This search covers 9 sheets that contain indium. The target in-plane Young's modulus is 11 N/m, within 2 N/m. Candidates are calculated one after the other with r2SCAN in GPAW 26.7.0. For each candidate, earlier calculations provide the mean nearest-neighbour distance. These values are listed below.

```
candidate      mean nearest-neighbour distance (Å)
In2TeSe                                     2.7121
InBr                                        2.9547
In2SeS                                      2.5882
InBiPI                                      2.8894
InI                                         3.1820
InS                                         2.5259
GaInS2                                      2.4382
AlGa2In3Se3S3                               2.4848
GaInTe2                                     2.6857
```

Among sheets that contain indium, a larger mean nearest-neighbour distance mostly goes with a lower in-plane Young's modulus, according to earlier results. We use this to choose the next candidate. Start with In2TeSe. The run gives 50 N/m. Above the target. Next candidate: InI, with a larger mean nearest-neighbour distance of 3.1820 Å. Result: 12 N/m. This crystal is the one sought. The search ends.